ZnAg (CsCl type): search over biaxial strain in the (001) plane for a target density

The question was at which biaxial strain in the (001) plane the density of ZnAg (CsCl type) came to 9.156 g/cm³, within 0.010 g/cm³. This was answered by r2SCAN calculations in VASP 6.6.1. The runs were limited to -2, -1, 0, +1 and +2 %. No other settings were possible.

Started at 0 %. Result: 9.275 g/cm³. So far the result was too high. It is known that stretching a crystal usually lowers its density. On that basis +2 % was chosen next. It gave 9.158 g/cm³. That met the target within the tolerance. The search was closed after two runs.